## Control of Poisson's ratio in ZnS (zinc blende) by share of S replaced by O

For ZnS (zinc blende), we seek the share of S replaced by O that yields a Poisson's ratio of 0.370 to within 0.003, by means of PBEsol calculations in VASP. No settings other than 0, 25, 50, 75 and 100 % were included in the calculations.

At 50 %, the first run returns 0.348.

As the result lies below the target and the direction of change is not yet known, a second calculation is carried out at 75 %. It gives 0.360.

A linear estimate from the two latest runs gives approximately 96 %. Running at the nearest available setting, 100 %, yields 0.377.

No admissible setting is found: 75 % and 100 % are neighbouring settings whose results bracket 0.370, but neither lies within the tolerance. The nearest result, 0.377, is obtained with 100 %, and a straight line between the two results reaches the target at about 90 %.